Among 13 crystals of space group Cmmm that contain oxygen, we look for one whose band gap is 2.575 eV, to within 0.100 eV. Each candidate is calculated in turn with PBE, using GPAW 26.7.0. All crystal structures were first relaxed with a different method, namely LDA, and then used in these calculations. The table below gives the mean atomic mass of each candidate, which is known beforehand.

```
candidate   mean atomic mass (u)
SiGeO4                        27
TiPbO4                        53
NbRuO4                        43
MgZnO2                        30
HfSiO4                        45
TaRuO4                        58
Sr2CaTa3O9                    60
SnSiO4                        35
HfGeO4                        53
MoGeO4                        39
Hf2TiWO8                      60
GeSnO4                        43
ZrSnO4                        46
```

Within crystals of space group Cmmm that contain oxygen, earlier results show a higher mean atomic mass mostly paired with a smaller band gap, and this is what guides the choice here.

1. The first candidate is SiGeO4, whose band gap comes out as 3.382 eV.
2. The result lies above the target. We therefore turn to a crystal with a higher mean atomic mass, namely SnSiO4 (35 u), and obtain 2.528 eV.

This crystal is therefore the one we were looking for.